Choosing the share of Ba replaced by Sr that gives Ba2H3Se6N (P-62m) a target density

Let us find the share of Ba replaced by Sr at which Ba2H3Se6N (P-62m) reaches a density of 4.455 g/cm³, to within 0.006 g/cm³. We try settings one at a time, calculating each with UPET at the PET-MAD-S 1.6+D3(BJ) level. Keep in mind that results can be obtained for 0, 25, 50, 75 and 100 % only, so those are the settings we can check.

The first run, at 100 %, gives 4.332 g/cm³. We began at one end of the range and got a value below the target. The search can only continue in one direction now. Trying 50 % gives 4.387 g/cm³. The last step went the right way but not far enough, so we go further to 0 %. This gives 4.457 g/cm³. That is close enough to the target of 4.455 g/cm³, and we can stop. To hit 4.455 g/cm³ exactly, interpolation between the runs suggests a setting of about 1.4 %.